## Adjusting the thickness of a film with (110) faces to obtain a given surface energy in MgTe (rock salt)

To find the thickness of a film with (110) faces for which the surface energy of MgTe (rock salt) is 0.48 J/m² (within 0.01 J/m²), I ran a series of r2SCAN calculations in VASP. Only 4.2, 8.4, 12.5 and 16.7 Å can be used as settings.

I started at 16.7 Å, which gives 0.54 J/m².

First run: an extreme setting, and the value is too high. There is nothing further out in that direction, so the search moves the other way. 12.5 Å gives 0.53 J/m².

Since the last step did not go far enough, I moved on to 8.4 Å and obtained 0.48 J/m².

The value is within the tolerance, so the search was complete after three runs.

Below, each run mentioned in the text appears in the order in which I performed it.

| thickness (Å) | surface energy (J/m²) |
|---|---|
| 16.7 | 0.54 |
| 12.5 | 0.53 |
| 8.4 | 0.48 |